One by one, 14 crystals of space group I4mm can be calculated with MACE-MPA-0 in MACE. The question is which of them has an elastic constant C33 of 544.0 GPa, within 20.0 GPa. The table shows the volume per atom for every candidate, taken from earlier calculations.

```
candidate,volume per atom (Å³)
Sr3NbGaO7,14.3
HfTa2Nb2N5,11.2
CoNiMo,12.5
BaFe2BiP,21.3
HfNbPb2O6,14.5
CoNiMoSi6,13.8
Ba3TaRhO7,15.6
ZrHf2CN2,12.0
LiGdAl3,19.4
Hf2TiC2N,11.5
AlNiCu,12.1
Hf2TiCN2,11.3
LaCeTeO2,21.7
LaBiTeO2,21.6
```

Earlier results for crystals of space group I4mm show that those with a larger volume per atom mostly have a lower elastic constant C33. This guides the choice of the next candidate. The first candidate is AlNiCu, with an elastic constant C33 of 203.2 GPa. The result lies below the target. We move to a crystal with a smaller volume per atom, Hf2TiCN2 (11.3 Å³), and get 534.0 GPa. That is close enough to the target to end the search, after two runs, with this crystal.